### Matching a target longitudinal speed of sound within a set of crystals that contain nickel

Out of 13 crystals that contain nickel, which one has a longitudinal speed of sound of 4.634 km/s, to within 0.100 km/s? I calculated the candidates one by one with r2SCAN in the unnamed plane-wave code.

The volume per atom values below come from earlier calculations, one for each candidate.

\begin{tabular}{lrr}
\hline
candidate & structure & volume per atom (Å³) \\
\hline
AlNiRh & P3m1 & 12.742 \\
ThAl8Ni4 & I4/mmm & 14.594 \\
NiGe & NiAs type & 13.755 \\
Al6Ni3PtRu2 & P4/mmm & 12.759 \\
Ni2BC & C2/m & 8.100 \\
NiGe2 & fluorite & 15.271 \\
Al2NiRu & P4/mmm & 12.583 \\
Li2NiO2 & Immm & 9.201 \\
Ti2NiW & P4/mmm & 14.690 \\
GaNi5P & P4/mmm & 11.252 \\
Ni2CuSn3 & R-3c & 17.441 \\
SrNiWAs2 & I-4m2 & 20.165 \\
ZrNiP2 & P4/nmm & 14.471 \\
\hline
\end{tabular}

Earlier results for crystals that contain nickel suggest that a larger volume per atom usually goes with a lower longitudinal speed of sound, and we use that to guide the choice.

I started with ZrNiP2, whose longitudinal speed of sound comes out as 6.708 km/s. The value is above the target. A crystal with a larger volume per atom is needed, so I took SrNiWAs2 (volume per atom of 20.165 Å³), and it gives 3.784 km/s. A linear estimate based on the last two results points to a volume per atom of around 18.510 Å³. I took Ni2CuSn3, whose volume per atom of 17.441 Å³ is closest, and got 4.593 km/s. With this result the crystal counts as a match for 4.634 km/s, and no further candidates need to be checked.